### The band gap as a search criterion across crystals that contain aluminium

The goal is a band gap of 0.97 eV, within 0.10 eV. We test 10 crystals that contain aluminium one by one, using revPBE in VASP. We used structures relaxed with PBEsol.

For each candidate, the known mean atomic mass is given below.

```
candidate  structure  mean atomic mass (u)
ScZnAlO4         R3m                    29
ScAl2SbO6         R3                    32
ScAl2RuO6         R3                    30
AlIn2As3        P3m1                    80
AlGaInAs3         Pm                    73
Al2GaN3         P3m1                    28
GaAlAs2           Cm                    62
Al2AsP           R3m                    40
ZnAl2O4       spinel                    26
GaAlAs2          R3m                    62
```

Earlier results for crystals that contain aluminium show that a higher mean atomic mass mostly goes with a smaller band gap. This guides the choice.

The first candidate is ScAl2SbO6. Its band gap comes out at 2.74 eV. Too high, so a crystal with a higher mean atomic mass is tried: GaAlAs2 (Cm), at 62 u, which gives 1.05 eV. It meets the target within the tolerance. The search ends after two runs.